To find a crystal among 13 crystals that contain lithium whose maximum zone-centre phonon frequency without LO shift equals 3548.8 cm⁻¹ within 100.0 cm⁻¹, we calculated the maximum zone-centre phonon frequency without LO shift candidate by candidate using PBEsol in VASP 6.6.1. The table below lists the mean nearest-neighbour distance of each candidate, as known from earlier calculations.

| candidate | structure | mean nearest-neighbour distance (Å) |
|---|---|---|
| Li2ScBiS4 | C2/m | 2.62 |
| Li2HIO | Pnma | 1.68 |
| Li2HClO | Pnma | 1.61 |
| LiGa2AgS4 | I-42m | 2.33 |
| LiTaO3 | R3c | 1.95 |
| Li2AlIn | Heusler | 2.80 |
| Li2NbSbO6 | R-3 | 1.97 |
| Li8ZrO6 | R-3 | 1.93 |
| LiTl2Bi | Heusler | 3.29 |
| LiCuO2 | C2/m | 1.90 |
| Li2TiAl | Heusler | 2.66 |
| LiLaCdP2 | Pmmm | 2.62 |
| Li2MgZrO4 | I-4m2 | 2.09 |

The choice of candidates was guided by earlier results for crystals that contain lithium, in which a larger mean nearest-neighbour distance mostly goes together with a lower maximum zone-centre phonon frequency without LO shift.

1. We began with LiGa2AgS4, for which the calculation yields 408.6 cm⁻¹.
2. As the value lies below the target, the search continued with Li2HClO, which has a smaller mean nearest-neighbour distance of 1.61 Å and gives 3547.2 cm⁻¹.

This candidate is accordingly the crystal in question, which brought the search to an end.